**Finding the strain along [1-100] under uniaxial stress that gives Al2CuIr (P6_3mc) the wanted density**

The aim here is to find the strain along [1-100] under uniaxial stress at which the density of Al2CuIr (P6_3mc) reaches 8.969 g/cm³, within 0.008 g/cm³. The calculations use PBEsol in VASP. Only the settings -2.4, -1.2, 0, +1.2 and +2.4 % were available for the calculations.

The first run, at -2.4 %, gives 8.992 g/cm³. The value so far is too high. Since stretching a crystal usually lowers its density, the next setting should lie on the side that corrects this, so we try -1.2 %, which gives 8.951 g/cm³. The search ends without a match. The target of 8.969 g/cm³ falls between the results for the neighbouring settings -2.4 % and -1.2 %, but both miss it by more than the tolerance. Of the two, -1.2 % comes closest with 8.951 g/cm³, and a straight line between them meets the target at about -1.7 %.